## Searching crystals that contain tellurium for a target maximum zone-centre phonon frequency without LO shift

Here we go through 9 crystals that contain tellurium, calculating the maximum zone-centre phonon frequency without LO shift of one at a time with PET-OMAD-S in UPET, until one reaches 466.44 cm⁻¹ within 7.00 cm⁻¹. The mean nearest-neighbour distance of each candidate is known from previous calculations and is given in the table.

| candidate | mean nearest-neighbour distance (Å) |
|---|---|
| NbTe4 (P4/mcc) | 2.8728 |
| Zn3Hg3TeS5 (P3m1) | 2.3979 |
| BiSb3Te4Se2 (Cm) | 2.9530 |
| In3Te2S (P-3m1) | 2.9350 |
| Ge4SnTe2S3 (R3m) | 2.7162 |
| KInTe2 (I4/mcm) | 3.0279 |
| NbCu3Te4 (I-42m) | 2.5682 |
| ScBiTeO2 (I4mm) | 2.3872 |
| CdPbTe2 (P3m1) | 2.8846 |

In earlier results for crystals that contain tellurium, a larger mean nearest-neighbour distance usually came with a lower maximum zone-centre phonon frequency without LO shift. The search makes use of this.

1. Our first choice is NbTe4, with a result of 227.14 cm⁻¹.
2. Too low, so we pick a smaller mean nearest-neighbour distance. For ScBiTeO2, with 2.3872 Å, we get 465.52 cm⁻¹.

With 465.52 cm⁻¹, ScBiTeO2 meets the target of 466.44 cm⁻¹, after two runs.